Matching a target density of states near the Fermi level of Tl4Pt (Im-3m) through adjustment of the pressure

The question considered here is which pressure brings the density of states near the Fermi level of Tl4Pt (Im-3m) to 0.588 states/eV per atom, to within 0.005 states/eV per atom. It is answered by calculations in PySCF with PBE. Structural relaxation had been carried out beforehand with r2SCAN, and the resulting structures were used without further change. Runs were possible at 0, 1, 2, 3 and 4 GPa only, and the discussion below is confined to these settings.

The search begins at 0 GPa, where the result is 0.659 states/eV per atom. With the initial run placed at the end of the range and its result lying above the target, every remaining candidate setting lies on a single side. Of these, 2 GPa is taken next, and it gives 0.608 states/eV per atom. A straight line through the last two results reaches the target at about 2.8 GPa. The nearest available setting is 3 GPa, which gives 0.587 states/eV per atom. With this result, the target of 0.588 states/eV per atom is met within the tolerance, and the search concludes after three runs.